## The net spin moment per atom of crystals of space group P4/mmm: a targeted search

Among 8 crystals of space group P4/mmm, we seek one whose net spin moment per atom equals 0.289 μB within 0.030 μB. The net spin moment per atom is computed with LDA in SIESTA 5.4.2, for a single candidate per run.

The following table gives, for each candidate, the volume per atom as found in earlier calculations.

| candidate | volume per atom (Å³) |
|---|---|
| CaCoO2 | 10.74 |
| Mn6InSnC2 | 11.19 |
| Mn2AuSi | 12.46 |
| Mn6GaSnC2 | 10.78 |
| Mn6AlSnC2 | 10.78 |
| NbFePb2O6 | 12.02 |
| CoIr | 11.87 |
| AuRh | 14.89 |

Previous results for crystals of space group P4/mmm suggest a rule we can use here: a larger volume per atom mostly comes with a smaller net spin moment per atom. We pick candidates accordingly. For Mn6AlSnC2, the first candidate, the net spin moment per atom is 0.659 μB. We are above the target and go to a larger volume per atom: the calculation for NbFePb2O6, with a volume per atom of 12.02 Å³, yields 0.272 μB. This value matches the target of 0.289 μB, so the crystal is the one sought, and we stop here.